### Search among crystals of space group P4/mmm for a crystal with a given density

This search looked for a crystal among 11 crystals of space group P4/mmm whose density was 10.992 g/cm³ to within 0.200 g/cm³. Each candidate was calculated separately with PBE in VASP.

Values of mean atomic mass, available in advance for all candidates, are listed here.

| candidate | mean atomic mass (u) |
|---|---|
| Ge2Sb | 89 |
| ReP2 | 83 |
| LaHfF5 | 59 |
| Ga2GeSe2 | 74 |
| GaAs3 | 74 |
| PdRu4 | 102 |
| La2Y2O | 94 |
| CaZrGe | 68 |
| Al4NiPt3 | 94 |
| ScHf2O2 | 87 |
| Mg3Co2C | 34 |

The choice was guided by earlier results for crystals of space group P4/mmm: in most of them, a higher mean atomic mass came with a higher density. Mg3Co2C was calculated first and gave 2.644 g/cm³. Since the last result fell short of the target, Al4NiPt3 was tried next, as its mean atomic mass of 94 u was higher. It gave 11.055 g/cm³. This crystal was accepted as the one sought, which ended the search.